Which of 15 crystals that contain aluminium has a Debye temperature of 258.24 K, within 10.00 K? The Debye temperature is calculated for one candidate at a time. The calculations use PET-OMat-S in UPET 0.3.1.

Each candidate's mean nearest-neighbour distance comes from an earlier calculation. The table gathers these values.

```
candidate	structure	mean nearest-neighbour distance (Å)
Al2In5Sb2P5	R3m	2.534
AlFe2Co3	P-3m1	2.456
AlSnAsSe	P4/mmm	2.800
Al3BiSbAs	P3m1	2.611
Al5AsP3N	Imm2	2.273
ScAlAs2	P3m1	2.524
Ti2AlW2C3	P3m1	2.218
Al3InCu2Au2Te8	C2	2.653
AlAgPtRu	F-43m	2.700
AlIn2As3	P-3m1	2.770
Al2NiPt	Pmn2_1	2.511
AlGa2In5As2N6	Imm2	2.105
AlBPN	P3m1	1.782
AlIn6As2N5	R3m	2.231
Al2Ni3Cu2Rh	Fmm2	2.528
```

For crystals that contain aluminium, earlier results link two properties. When the mean nearest-neighbour distance is larger, the Debye temperature is mostly lower. The search follows this trend.

The first calculation is for AlBPN. It gives a Debye temperature of 857.87 K. The result is above the target. A crystal with a larger mean nearest-neighbour distance is needed. AlAgPtRu has a mean nearest-neighbour distance of 2.700 Å, and it gives 263.74 K. This is the crystal we were looking for.